Using Quantum ESPRESSO 7.5 with PBE+SOC, we search for the pressure at which RbBr (rock salt) has a volume per atom of 39.0 Å³, to within 0.4 Å³. Runs can be done at 0, 0.5, 1 and 2 GPa, but not at any setting in between or beyond.

The first run, at 0 GPa, gives 43.1 Å³. The current result is too high. Given that pressure lowers the volume per atom, the setting 1 GPa is the sensible next step, and it yields 40.2 Å³.

Still short of the target in the same direction, we continue to 2 GPa, which gives 38.1 Å³. The target of 39.0 Å³ sits between the results of two neighbouring settings, 1 GPa and 2 GPa, but neither result is close enough. 2 GPa is the nearer of the two, with 38.1 Å³. Joining the two results with a straight line gives an estimate of about 1.57 GPa.